**Search over share of C replaced by Si for a target mean nearest-neighbour distance of C (diamond)**

Target: a mean nearest-neighbour distance of 1.64 Å for C (diamond), within 0.03 Å. Parameter: share of C replaced by Si. Method: PBE in CP2K 2026.2. Permitted settings for the runs: 0, 25, 62.5, 75 and 100 %.

At 100 %, the calculated value is 2.37 Å.

Run 1 was made at an extreme setting. Its result exceeds the target, which leaves the settings on one side as the only candidates. 75 % follows and yields 2.07 Å.

A linear estimate from the last two points puts the target near 39 %. The run at 25 %, the closest available setting, gives 1.70 Å.

Continuing in the same direction, a run at 0 % gives 1.55 Å.

The search ends without a match. Between the adjacent settings 0 % and 25 % the result crosses the target of 1.64 Å, yet both results lie outside the tolerance. Best result: 1.70 Å, at 25 %. Estimated setting for 1.64 Å by linear interpolation: about 15 %.